### Adjusting biaxial strain in the (0001) plane to reach a chosen band gap in Ga2In2Se3S (P3m1)

Target: a band gap of 0.476 eV for Ga2In2Se3S (P3m1), within 0.020 eV. To get there, the biaxial strain in the (0001) plane is changed and each run is calculated in VASP 6.6.1 with PBE+D3(BJ). The available settings are -1.5, -1, -0.5 and 0 %, and no others can be run.

The first setting tried is -1.5 %, which gives 0.709 eV. Too high on the first run, which already used an extreme setting. The remaining choices all lie on one side. Trying -1 %: 0.612 eV. Drawing a straight line through the two latest results points to roughly -0.30 %. At -0.5 %, the nearest setting, the value is 0.519 eV. Continuing past the last setting, 0 % is tried and yields 0.430 eV. Neighbouring settings -0.5 % and 0 % bracket 0.476 eV, and neither result is within the tolerance. So no setting is found. -0.5 % comes closest with 0.519 eV. Interpolating linearly gives about -0.26 % for the target.